We looked for the biaxial strain in the (11-20) plane that brings the mean nearest-neighbour distance of HfZn2SnO6 (R3) to 2.0462 Å, with a tolerance of 0.0002 Å, using PBE in SIESTA. The runs were limited to -0.8, 0, +0.8 and +1.6 %, so no other settings were available to us.

We started at 0 % and got 2.0455 Å. Our current value is too low. From physics we expect that stretching a crystal usually moves its atoms apart. Following that, we chose +1.6 %, and it gave 2.0477 Å. A linear estimate based on the last two runs gives about +0.51 %. We ran +0.8 %, as close to that as possible, and obtained 2.0461 Å. This meets the target of 2.0462 Å within the tolerance, which ends the search.

Here are all of the runs from this section, listed in the order they were carried out.

| strain (%) | mean nearest-neighbour distance (Å) |
|---|---|
| 0 | 2.0455 |
| 1.6 | 2.0477 |
| 0.8 | 2.0461 |